For CsRbSiI5Br (Imm2), what biaxial strain in the (001) plane gives a band gap of 0.428 eV within 0.004 eV? Calculations with PBE, done in Quantum ESPRESSO, will tell us. Keep in mind that a different method, r2SCAN, was used to relax the crystal structures before these calculations were done. Keep in mind that the search is limited to the settings 0, +0.8, +1.6 and +2.4 %, because runs can only be carried out at these.

We begin at 0 % and obtain 0.315 eV. With the starting setting at one extreme and its result too low, the remaining options all lay in one direction. Following that direction, +0.8 % was run next and gave 0.378 eV. Drawing a straight line through the last two results, we expect the target near +1.43 %. We take the closest setting we can, +1.6 %, and get 0.428 eV. This result meets the target within the tolerance, so we stopped the search at this point.

To see the runs side by side, the table below gives each of them in the order it was carried out.

| strain (%) | band gap (eV) |
|---|---|
| 0 | 0.315 |
| 0.8 | 0.378 |
| 1.6 | 0.428 |